The aim is to find the pressure at which FeCo (CsCl type) has a maximum zone-centre phonon frequency without LO shift of 263.6 cm⁻¹, to within 1.0 cm⁻¹. The runs use PBEsol in GPAW 26.7.0. The choice is limited to 0, 3, 6 and 12 GPa. Settings in between can't be run.

We start at 0 GPa and get 258.4 cm⁻¹. We started at the end of the range, and the result came out too low. That leaves settings on one side only. Next is 6 GPa, which gives 269.1 cm⁻¹. The last two runs, joined by a straight line, point to about 2.9 GPa. So the next run is at 3 GPa, the nearest setting available, and it gives 264.1 cm⁻¹. Close enough to the target of 263.6 cm⁻¹. The search ends after three runs.